Screening nitrogen-doped crystals for gap between filled and empty levels

This section identifies which of 12 nitrogen-doped crystals has a gap between filled and empty levels of 0.882 eV, within 0.040 eV. The gap between filled and empty levels is calculated for one candidate at a time with PBEsol in the unnamed code.

Each candidate's change in volume per atom has been determined in earlier calculations. The values are as follows.

| candidate | crystal structure | defect | change in volume (%) |
|---|---|---|---|
| VAg3O4 | C2/c | N-doped, cell of 32 atoms | -0.797 |
| Ga2O3 | C2/m | N-doped, cell of 30 atoms | 0.769 |
| Zn4SiSnO8 | F-43m | N-doped, cell of 56 atoms | 0.009 |
| Nb2O5 | C2/c | N-doped, cell of 28 atoms | 0.936 |
| HfTiO4 | P2_1/m | N-doped, cell of 24 atoms | 0.144 |
| MgSb2O6 | P4_2/mnm | N-doped, cell of 36 atoms | 0.731 |
| Ba3SnO | Pm-3m | N-doped, cell of 40 atoms | 0.278 |
| Al3GaO6 | Cm | N-doped, cell of 40 atoms | 0.584 |
| SrTiO3 | I4/mcm | N-doped, cell of 40 atoms | 0.559 |
| CaFe2Si4O12 | C2 | N-doped, cell of 38 atoms | -2.257 |
| K2PtC2 | P-3m1 | N-doped, cell of 30 atoms | 0.215 |
| Li3AsO4 | Pmn2_1 | N-doped, cell of 32 atoms | 0.880 |

Earlier results for nitrogen-doped crystals show that those with a larger change in volume per atom mostly have a larger gap between filled and empty levels. This trend guides the choice of candidates. For the first candidate, N-doped CaFe2Si4O12, the calculation gives 0.253 eV. Since the result is too low, N-doped Zn4SiSnO8 is chosen next for its larger change in volume per atom (0.009 %). Its calculation yields 0.000 eV. With N-doped Zn4SiSnO8, the result moves away from the target, which shows that the change in volume per atom is not all that counts. The search is continued. Since the result is too low, N-doped Nb2O5 is chosen next for its larger change in volume per atom (0.936 %). Its calculation yields 0.882 eV. This crystal is therefore the one sought, and the search ends.